**Finding the biaxial strain in the (001) plane that gives CdGeP2 (I-42d) a wanted volume per atom**

Calculations with PBEsol in the unnamed plane-wave code are used to determine the biaxial strain in the (001) plane at which the volume per atom of CdGeP2 (I-42d) comes to 21.939 Å³, within a tolerance of 0.020 Å³. The calculations, however, can only be carried out at -1, -0.5, 0, +0.5 and +1 %, and at no other settings.

At 0 %, the initial run gives a value of 22.118 Å³. The result up to this point is too high. It is known that stretching a crystal usually gives it more volume, so the setting has to be shifted accordingly, and with -1 % the calculation gives 21.929 Å³. The result is close enough to the target value of 21.939 Å³ to fall within the tolerance, and the search is complete after two runs.